Sought is the share of Se replaced by S at which WMoSe4 (P-6m2) has a density of 7.72 g/cm³, within 0.07 g/cm³. Calculations with GFN1-xTB in tblite are used. Calculations can be carried out only at 0, 25, 50 and 75 %.

Starting at 75 %, the result is 7.10 g/cm³. With the end of the range already tried and found too low, the remaining settings all lay on one side. Of these, 25 % was chosen next. It gave 8.11 g/cm³. From a straight line through the last two results, the target is expected at about 44 %. The run at 50 %, the nearest possible, gives 7.67 g/cm³. The target of 7.72 g/cm³ is thus met within the tolerance, and the search is concluded after three runs.

Listed below are all of the runs mentioned, in the order in which they were performed.

<table>
<tr><th>share replaced (%)</th><th>density (g/cm³)</th></tr>
<tr><td>75</td><td>7.10</td></tr>
<tr><td>25</td><td>8.11</td></tr>
<tr><td>50</td><td>7.67</td></tr>
</table>